Using r2SCAN in VASP, I went through 9 point defects in crystals that contain aluminium one at a time to find one with a maximum gap near the Fermi level of 1.238 eV, allowing 0.090 eV. The table below lists the distance to the site's neighbours of each candidate, taken from earlier calculations.

```
candidate    crystal structure                      defect  mean distance to neighbours (Å)
Al2In3As5                 Imm2  Sn-doped, cell of 30 atoms                             2.68
AlIn2P3                   P3m1  Mg-doped, cell of 24 atoms                             2.49
Al4C3                     R-3m  Cd-doped, cell of 28 atoms                             2.31
GaAlN2                    P3m1  Si-doped, cell of 36 atoms                             1.77
Sc3AlN4                   R-3m                    8.33% Cd                             2.34
Al2Ga4As3P3                 Pm  Se-doped, cell of 24 atoms                             2.55
K2NaAlF6                 Fm-3m  Zn-doped, cell of 40 atoms                             2.27
ScAl2GaO6                 Imm2   P-doped, cell of 40 atoms                             2.30
YAlN2                     R-3m  Mg-doped, cell of 28 atoms                             2.29
```

In earlier results for point defects in crystals that contain aluminium, the maximum gap near the Fermi level was mostly smaller when the distance to the site's neighbours was larger, which I used to pick the next candidate.

1. The first candidate was Zn-doped K2NaAlF6, and its maximum gap near the Fermi level came out as 5.584 eV.
2. Too high, so I moved to a larger distance to the site's neighbours and tried Se-doped Al2Ga4As3P3, whose distance to the site's neighbours is 2.55 Å. The result was 1.286 eV.

That was within the tolerance of the target, so this crystal was the one I was looking for.